**Control of the maximum zone-centre phonon frequency without LO shift of TiO2 (I4_1/amd) by the biaxial strain in the (001) plane**

Calculations with PBEsol in the unnamed code are used to find the biaxial strain in the (001) plane that brings the maximum zone-centre phonon frequency without LO shift of TiO2 (I4_1/amd) to 649.00 cm⁻¹, within 6.00 cm⁻¹. Calculations are available only at the following settings: -3, -1.5, 0, +1.5 and +3 %.

The run at 0 % comes first and gives 618.44 cm⁻¹.

This is too low, and one run does not show which way to go. A second run at +1.5 % gives 584.03 cm⁻¹.

A linear estimate from the last two runs points to about −1.3 %. The closest setting available is −1.5 %, which gives 652.60 cm⁻¹.

The result meets the target of 649.00 cm⁻¹ within the tolerance, so no further run is needed. The search took three runs.